The question here is at which strain along [100] under uniaxial stress the density of states near the Fermi level of MnFeNiPt (Pmmm) reaches 1.230 states/eV per atom, within 0.006 states/eV per atom, and calculations with LDA in GPAW 26.7.0 are used to answer it. The crystal structures used here had been relaxed beforehand with PBE. It should be kept in mind that the available settings are restricted to -3, -1.5, 0, +1.5 and +3 %, and no calculation can be performed between or beyond them.

The first run, at 0 %, gives 1.283 states/eV per atom. As the result is too high and one run is not enough to tell the direction, we try −1.5 % next, which gives 1.252 states/eV per atom.

The last two runs, joined by a straight line, suggest that the target is reached at about −2.6 %. We therefore take −3 %, the nearest setting, and obtain 1.228 states/eV per atom. The result falls within the tolerance of the target, and the search is complete after three runs.